# The thickness of a film with (010) faces at which TaNbP2 (Pmm2) reaches a target density of states near the Fermi level

To find the thickness of a film with (010) faces giving TaNbP2 (Pmm2) a density of states near the Fermi level of 0.39 states/eV per atom (tolerance 0.03 states/eV per atom), a series of PBEsol calculations was carried out in Quantum ESPRESSO. The settings open to calculation are limited to 5, 8.3, 11.6 and 14.9 Å.

A first run at 11.6 Å yields 0.46 states/eV per atom.

The result exceeds the target, and a second point is needed to see which way to go. At 14.9 Å the value is 0.38 states/eV per atom. This meets the target within the tolerance, so the search is complete after two runs.